The aim is to find the pressure at which the density of GaN (wurtzite) equals 6.121 g/cm³ to within 0.020 g/cm³. Calculations were performed with PET-OMAD-S in UPET. The computed settings are restricted to 0, 4, 8 and 12 GPa.

A first run was made at 12 GPa. It gives 6.473 g/cm³. The result is too high. The side of the next step is fixed by the fact that pressure raises the density, and the run at 4 GPa gave 6.237 g/cm³. A linear estimate based on the last two runs gives about 0.1 GPa. Of the available settings, 0 GPa is closest. It yields 6.108 g/cm³. This meets the target within the tolerance, so the search terminates.